Question: at which biaxial strain in the (10-10) plane does the in-plane stress of Hf (hcp) reach 3.187 GPa, within 0.300 GPa? Answered by calculations with r2SCAN in VASP 6.6.1. Runs can be set up at -1.5, -0.75, +0.75 and +1.5 %. Intermediate settings are not possible.

The first calculation, at -0.75 %, yields -1.657 GPa. With the value too low, +0.75 % is taken next, since more stretching needs more tensile stress. Obtained: 1.520 GPa.

A linear estimate gives about +1.54 %. Run at +1.5 %, nearest possible: 2.992 GPa. That meets the target 3.187 GPa within tolerance. Search stopped after three runs.